## Screening of crystals of 5 elements for a specified minimum direct gap

Using r2SCANh in VASP, we calculated the minimum direct gap for one candidate at a time in order to find which of 8 crystals of 5 elements reaches 4.52 eV within 0.20 eV. The crystal structures used in these calculations had previously been relaxed with r2SCAN. For each candidate the mean atomic mass is already available, and the values are listed below.

```
candidate,mean atomic mass (u)
Na2ScPCO7 (P2_1/m),20.49
RbKInCuCl6 (F-43m),51.56
Cu4Hg2GeSnSe8 (Amm2),92.40
RbKLiInCl6 (F-43m),45.90
In2CuAgTe2Se2 (C2),101.77
BaZrTiSnO6 (P4mm),49.11
RbKNaInCl6 (F-43m),47.51
RbKInAgCl6 (F-43m),56.00
```

For crystals of 5 elements, previous calculations indicate that those with a higher mean atomic mass mostly have a smaller minimum direct gap, and the next candidate was chosen on this basis.

The initial candidate was In2CuAgTe2Se2, whose minimum direct gap came out at 0.74 eV. Since the value was too low, RbKInAgCl6 was calculated next, its mean atomic mass of 56.00 u being lower. The result was 2.27 eV. With the result below the target, the search moved to Na2ScPCO7, whose mean atomic mass is lower at 20.49 u, and obtained 6.10 eV. Since the value was too high, RbKLiInCl6 was calculated next, its mean atomic mass of 45.90 u being higher. The result was 4.38 eV. As the value lies within the tolerance, this is the crystal sought, found after four runs.